The search concerned 9 crystals of space group P1 that contain oxygen. A Young's modulus of 181.0 GPa, with a tolerance of 6.0 GPa, was to be found, and the candidates were calculated one at a time at the MACE-MPA-0 level with MACE. The candidates are listed below together with their volume per atom, taken from earlier calculations.

| candidate | volume per atom (Å³) |
|---|---|
| NaLi7B4O10 | 9.9 |
| ScInSiSnO7 | 13.5 |
| TiGe3N4O2 | 14.7 |
| HfSi2GeO8 | 10.2 |
| Bi6Sb2AsPCl2O8 | 20.4 |
| Cs4NaLi3Si2O8 | 17.5 |
| Y2TaNbO8 | 12.4 |
| TiV7O16 | 10.9 |
| Zr3HfTe2S2O4 | 16.8 |

The selection is guided by earlier results for crystals of space group P1 that contain oxygen, in which a larger volume per atom mostly went with a lower Young's modulus. Zr3HfTe2S2O4 was calculated first, yielding a Young's modulus of 94.0 GPa. Since the last result was too low, a candidate with a smaller volume per atom was taken. For Y2TaNbO8 (12.4 Å³), 182.8 GPa was obtained. This crystal meets the tolerance and is recorded as the result of the search, which required two runs.